# Screening crystals of the Cu3Au type for a target longitudinal speed of sound

The question addressed here is which of 10 crystals of the Cu3Au type has a longitudinal speed of sound of 4.656 km/s, within 0.060 km/s. The longitudinal speed of sound is calculated with rev-vdW-DF2 in CP2K, one candidate at a time. The table below lists the candidates together with their mean atomic masses, which are already known.

\begin{tabular}{lr}
\hline
candidate & mean atomic mass (u) \\
\hline
LuPd3 & 123.56 \\
LaPd3 & 114.54 \\
ZrPd3 & 102.62 \\
LuAl3 & 63.98 \\
LaSn3 & 123.76 \\
Pd3Sn & 109.49 \\
InIr3 & 172.87 \\
Ag3Pt & 129.67 \\
Cu3Pt & 96.43 \\
Al3Rh & 45.96 \\
\hline
\end{tabular}

In earlier results for crystals of the Cu3Au type, the mean atomic mass and the longitudinal speed of sound mostly move in opposite directions: a higher mean atomic mass goes with a lower longitudinal speed of sound. This is used to select candidates.

The first candidate is Al3Rh, whose longitudinal speed of sound comes out as 6.056 km/s. The result lies above the target. Moving to a higher mean atomic mass, the next candidate is LaPd3, at 114.54 u, and it gives 4.242 km/s. A straight line through the last two results puts the target at a mean atomic mass of about 98.89 u. Cu3Pt comes nearest among those left, at 96.43 u. It gives 4.464 km/s. This is too low, so a crystal with a lower mean atomic mass is taken next: LuAl3, whose mean atomic mass is 63.98 u. It gives 5.340 km/s. The search ends here without a match. Taken together with the guiding rule, the results so far place the mean atomic mass of the wanted crystal between 63.98 u and 96.43 u, yet none of the untried candidates falls in this interval. The closest result, obtained after four runs, was that of Cu3Pt, at 4.464 km/s.